Calculations with PET-OMat-S in UPET are run on one candidate at a time to find which of 8 crystals of four elements has a mean nearest-neighbour distance of 2.21 Å, within 0.04 Å. The table below gives the mean atomic mass of each candidate, which was already known before the search began.

```
candidate	mean atomic mass (u)
Cd2HgC3N6 (C2/m)	45.46
VCrW2N4 (P2/m)	65.83
Li3CuB4C4 (P2/m)	14.64
Ba2LaAl3O9 (P-3m1)	42.57
Mn2Ni3Pd2Pt (Pmm2)	86.73
NiCuAuSn (Pmn2_1)	109.48
In4Sb2AsP (Pmm2)	101.09
AlGaInN3 (P4mm)	42.26
```

The choice of candidates followed a trend seen in earlier results for crystals of four elements, where a higher mean atomic mass mostly comes with a larger mean nearest-neighbour distance. A first calculation, for In4Sb2AsP, returns 2.73 Å. The result is too high. A crystal with a lower mean atomic mass is chosen next, namely VCrW2N4, with 65.83 u, and the calculation gives 2.11 Å. Since the value lies below the target, the search moves to a higher mean atomic mass and takes Mn2Ni3Pd2Pt (86.73 u), which yields 2.60 Å. For this search, the expected mean atomic mass lay between 65.83 u and 86.73 u, as indicated by the results so far and by the rule used to choose candidates. Since no untried candidate has a mean atomic mass in that window, the search was ended there. The closest value came from VCrW2N4, at 2.11 Å.